At which biaxial strain in the (010) plane does the density of ZrS2 (P2_1/c) reach 4.302 g/cm³, within 0.009 g/cm³? Calculations with PET-OMAD-S in UPET answer this. Calculations can be done at -1.6, -0.8, 0, +0.8 and +1.6 % and at no other setting.

The search begins at 0 %, with a result of 4.345 g/cm³. It is known that stretching a crystal usually lowers its density. With the current value too high, the search continues at +1.6 %, which yields 4.261 g/cm³. By a linear estimate from the last two runs, the target lies at about +0.82 %. The next run is at +0.8 %, the nearest available setting, and gives 4.298 g/cm³. The result lies close enough to 4.302 g/cm³, so the search stops after three runs.